The share of Bi replaced by Sn is adjusted until the lattice parameter a of Bi5Sb3 (R3m) lies within 0.0060 Å of 8.9469 Å. Each run uses r2SCAN as implemented in VASP. Only the settings 0, 5, 10 and 20 % are accessible in the calculations.

The first run, at 20 %, gives 8.8309 Å.

The first run was made at an extreme setting. Its result was too low. This left only the settings on one side as candidates. The next choice was 5 %, which gave 8.9004 Å.

The direction was correct, but the step was too short. At 0 %, the result is 8.9445 Å.

This value is within the tolerance. The search ends after three runs.